This entry looks for a shear modulus of 79.0 GPa, to within 2.0 GPa, among 9 crystals that contain silicon, calculating one candidate at a time with SevenNet-0 in SevenNet. Formation energies for each candidate, from earlier calculations:

\begin{tabular}{lr}
\hline
candidate & formation energy (eV/atom) \\
\hline
Si5Sn3 (R3m) & 0.1534 \\
Mg2ZrSiO6 (R3) & -2.8449 \\
Ti2Mo2SiC3 (P6\_3/mmc) & -0.4996 \\
VSiC2 (P3m1) & -0.0021 \\
TaInSi2O8 (I-4m2) & -2.4907 \\
WSiC2 (P3m1) & 0.0889 \\
Zn2SiSnAs4 (Ama2) & -0.1620 \\
Zn4SiSnO8 (C2/m) & -1.7088 \\
CoNiMoSi6 (P3m1) & -0.4270 \\
\hline
\end{tabular}

For crystals that contain silicon, past results show a higher formation energy usually together with a lower shear modulus. Candidates are picked accordingly.

A first calculation on Ti2Mo2SiC3 returns 54.0 GPa. The result lies below the target, so the search moves to a lower formation energy. Zn4SiSnO8, at -1.7088 eV/atom, gives 55.9 GPa. Since this falls short, a candidate with a lower formation energy is chosen: Mg2ZrSiO6 (-2.8449 eV/atom), which returns 79.5 GPa. Found it. This crystal meets the tolerance after three runs.